**A search over the pressure for a given mean nearest-neighbour distance of Y4Sb2Te3 (P-43m)**

The exercise asked at which pressure the mean nearest-neighbour distance of Y4Sb2Te3 (P-43m) reached 3.01 Å, within 0.01 Å. Calculations with PBE in the unnamed code were used to answer it. Runs could be carried out only at 0, 2, 4 and 8 GPa, so the search was restricted to these settings.

Starting at 0 GPa, we found 3.03 Å. At this stage the value was too high. It is known that pressure usually brings the atoms closer together. The search therefore continued with 4 GPa, and the result was 2.97 Å. The linear estimate from the last two runs was about 1.3 GPa. The closest setting available was 2 GPa, and it gave 3.01 Å. The value was within the tolerance of the target, which ended the search.